For ZrHf2Se6 (P-31m), the pressure that gives a minimum optical phonon frequency of 62 cm⁻¹, within 1 cm⁻¹, is sought here with PBE+D3(BJ) in VASP. Calculations can be carried out only at the following settings: 0, 1.5, 3 and 6 GPa.

The search starts at 0 GPa, which gives 58 cm⁻¹.
Because the opening run used the extreme setting and fell short of the target, the remaining options all lie on one side of it. Next in line is 3 GPa, with a result of 66 cm⁻¹.
From a linear estimate through the last two runs, the target lies near 1.5 GPa. The run at 1.5 GPa, the closest available, gives 62 cm⁻¹.
Here the result falls within the tolerance, which concludes the search.

In order of execution, the runs discussed so far are summarized below.

<table>
<tr><th>pressure (GPa)</th><th>min. optical phonon at Γ (cm⁻¹)</th></tr>
<tr><td>0</td><td>58</td></tr>
<tr><td>3</td><td>66</td></tr>
<tr><td>1.5</td><td>62</td></tr>
</table>